Problem: which of 8 crystals that contain scandium has a band gap of 2.59 eV, within 0.10 eV? The band gap is calculated with PBEsol in VASP, one candidate at a time.

The table gives the volume per atom of the candidates, taken from earlier calculations.

```json
[
  {"candidate": "La2ScAlO6", "structure": "P4/mbm", "volume per atom (Å³)": 11.865},
  {"candidate": "ScInSi2O7", "structure": "C2/m", "volume per atom (Å³)": 11.788},
  {"candidate": "ScAl3B2N6", "structure": "P1", "volume per atom (Å³)": 9.162},
  {"candidate": "ScGa2InO6", "structure": "P3m1", "volume per atom (Å³)": 11.568},
  {"candidate": "YSc3InN5", "structure": "Cmmm", "volume per atom (Å³)": 12.175},
  {"candidate": "Y2ScInN4", "structure": "P4mm", "volume per atom (Å³)": 13.189},
  {"candidate": "Sc4AlBN6", "structure": "P3m1", "volume per atom (Å³)": 12.256},
  {"candidate": "ScVO4", "structure": "I4_1/amd", "volume per atom (Å³)": 11.651}
]
```

Within crystals that contain scandium, earlier results show that candidates with a larger volume per atom mostly have a smaller band gap. The next candidate is chosen accordingly.

YSc3InN5 is calculated first and gives 0.28 eV.

The value is below the target. The next candidate, ScAl3B2N6, has a smaller volume per atom of 9.162 Å³ and yields 2.57 eV.

This is the crystal that was looked for. The search took two runs.